The question is which of 12 crystals of four elements has a minimum direct gap of 2.6 eV, within 0.2 eV. The minimum direct gap is calculated with HSE06@PBE in GPAW, one candidate at a time. Structural relaxation preceded these calculations and used r2SCAN. Each candidate comes with a known mean atomic mass, listed here.

<table>
<tr><th>candidate</th><th>structure</th><th>mean atomic mass (u)</th></tr>
<tr><td>Mg2GeSnO4</td><td>Cm</td><td>38</td></tr>
<tr><td>Cs2RbBiH6</td><td>Fm-3m</td><td>57</td></tr>
<tr><td>Al2GaB3N6</td><td>P31m</td><td>20</td></tr>
<tr><td>CsKMgSe2</td><td>P-4m2</td><td>71</td></tr>
<tr><td>MgCd7Se2S6</td><td>P3m1</td><td>73</td></tr>
<tr><td>KTeCN</td><td>Pbcm</td><td>48</td></tr>
<tr><td>Zn4TeSe2S</td><td>P3m1</td><td>72</td></tr>
<tr><td>HgPb2B2O6</td><td>R-3m</td><td>67</td></tr>
<tr><td>LaYAl2O6</td><td>I-42m</td><td>38</td></tr>
<tr><td>CsTlICl</td><td>P4mm</td><td>125</td></tr>
<tr><td>TaInPb2O6</td><td>I4/m</td><td>81</td></tr>
<tr><td>ZrHf2GeO8</td><td>P2/m</td><td>54</td></tr>
</table>

For crystals of four elements, earlier results link a higher mean atomic mass with a smaller minimum direct gap in most cases, which indicates where to look next.

First, Zn4TeSe2S is calculated, giving a minimum direct gap of 1.2 eV.

With the result below the target, the search moves to a lower mean atomic mass and takes KTeCN (48 u), which gives 3.8 eV.

The last two results, taken along a straight line, suggest a mean atomic mass of roughly 59 u. Among the candidates left, Cs2RbBiH6 with 57 u is the closest match and gives 2.7 eV.

This is the crystal that matches 2.6 eV, found after three runs.